**Setting the volume per atom of AlInO3 (R32) by biaxial strain in the (11-20) plane**

We want the biaxial strain in the (11-20) plane at which AlInO3 (R32) has a volume per atom of 10.91 Å³, give or take 0.01 Å³. I used PBE in VASP to find it. Any run would have to use one of -2.25, -1.5, -0.75 and 0 %.

The first run, at −1.5 %, gives 10.71 Å³.

The current value is too low. The relevant fact here is that stretching a crystal usually gives it more volume. Following it, the next setting is −0.75 %. That run gives 10.81 Å³.

From the last two runs, a linear estimate gives about 0.00 %. The closest available choice is 0 %. The result there is 10.91 Å³.

That result meets the target within the tolerance. No further runs are needed.

This table gives each run in the order I made it.

```
strain (%),volume per atom (Å³)
-1.5,10.71
-0.75,10.81
0,10.91
```